Selecting from crystals that contain selenium by density

The task is to find, among 10 crystals that contain selenium, a crystal whose density is 5.1 g/cm³, to within 0.1 g/cm³. Each candidate is calculated in turn with PBE+D3(BJ) in the unnamed plane-wave code.

The following table lists the candidates together with their mean atomic mass, which is already known.

```
candidate          mean atomic mass (u)
In2SeS (P-6m2)                     85.2
ZrHf4Se8S2 (P3m1)                 100.1
In2SeS (P3m1)                      85.2
WSe3 (P4/nmm)                     105.2
VSn2Se2S4 (P3m1)                   63.8
Ga4Te3Se (P3m1)                    92.6
HfSeS (P-3m1)                      96.5
GaIn3TeSe3 (Cm)                    97.3
HfSnSe4 (P3m1)                    102.2
CaSe3N (R-3)                       58.2
```

Earlier results for crystals that contain selenium show that those with a higher mean atomic mass mostly have a higher density, and this guides the choice of candidates.

The search starts with Ga4Te3Se, which gives 5.4 g/cm³. Too high. In2SeS (P3m1), with a lower mean atomic mass of 85.2 u, comes next. It yields 5.1 g/cm³. For In2SeS (P3m1) we obtain 5.1 g/cm³, which meets the target. In total the search needed two runs.